At which biaxial strain in the (0001) plane does the mean nearest-neighbour distance of Al3As2P (P3m1) come to 2.4069 Å, within 0.0008 Å? Calculations with PBEsol in VASP 6.6.1 are used to answer this. Calculations are available only at the following settings: -0.5, 0, +0.5 and +1 %.

The search begins at 0 %, which gives 2.4125 Å.

It is known that stretching a crystal usually moves its atoms apart. With the current value too high, the next run therefore uses −0.5 % and returns 2.4073 Å. That is close enough to 2.4069 Å, and no further runs are made. In total two runs were needed.